**Finding the biaxial strain in the (001) plane that gives GeSn (zinc blende) a chosen mean nearest-neighbour distance**

The question here is which biaxial strain in the (001) plane gives GeSn (zinc blende) a mean nearest-neighbour distance of 2.666 Å, to within 0.002 Å. Calculations with r2SCAN, run in GPAW, are used to answer it. We can perform runs at -1.6, -0.8, 0, +0.8 and +1.6 %, but at no other settings.

Run 1 is made at +0.8 %. It gives 2.658 Å. The value so far is too low. Since stretching a crystal usually moves its atoms apart, the next run moves to +1.6 %, which gives 2.666 Å. The result lies close enough to the target of 2.666 Å, and the search stops after two runs.